The question addressed is at which strain along [100] under uniaxial stress the uniaxial stress of CoPt3Si3Ge (Pm) reaches 2.6 GPa, within 0.3 GPa. This is answered by PBE calculations in VASP 6.6.1. The choice of setting is confined to -1.5, -0.75, +0.75 and +1.5 %, as runs cannot be performed anywhere else.

A first run was made at +0.75 %, giving 1.3 GPa. With the value so far being too low, the search is moved towards +1.5 %, because more stretching needs more tensile stress. This run gives 2.5 GPa. The tolerance is met, so the search is ended here.